Our target is a volume per atom of 24.740 Å³ for In4Au (Ccce), with a tolerance of 0.030 Å³. The setting we vary is the biaxial strain in the (010) plane, and each run uses r2SCAN in VASP 6.6.1. Only the settings -2, -1, 0, +1 and +2 % can be used for runs.

At 0 %, the first calculation gives 24.933 Å³. The next run uses -1 %. It was chosen because the value so far is too high and because stretching a crystal usually gives it more volume. The result is 24.753 Å³. The result is within the tolerance, which ends the search.